Sought is the one among 9 crystals of space group I4/mmm whose Fermi velocity equals 8.73 ×10⁵ m/s within 0.50 ×10⁵ m/s. Each candidate is calculated in turn with rSCAN using VASP. Known values of mean nearest-neighbour distance, from earlier calculations, are collected in the table below for all candidates.

```
candidate  mean nearest-neighbour distance (Å)
TiAl3                                     2.70
In                                        3.28
NbW2                                      2.75
Sn                                        3.32
MnAu2                                     2.77
TaW2                                      2.75
TiW2                                      2.70
VAl3                                      2.64
W2Mo                                      2.73
```

Guiding the choice is a trend seen in earlier results for crystals of space group I4/mmm: a larger mean nearest-neighbour distance mostly goes with a higher Fermi velocity.

Starting with TaW2, the calculation gives 8.12 ×10⁵ m/s.

Since the result is too low, the next candidate has a larger mean nearest-neighbour distance. MnAu2, with 2.77 Å, gives 8.67 ×10⁵ m/s.

That is close enough to 8.73 ×10⁵ m/s, so the search stops after two runs.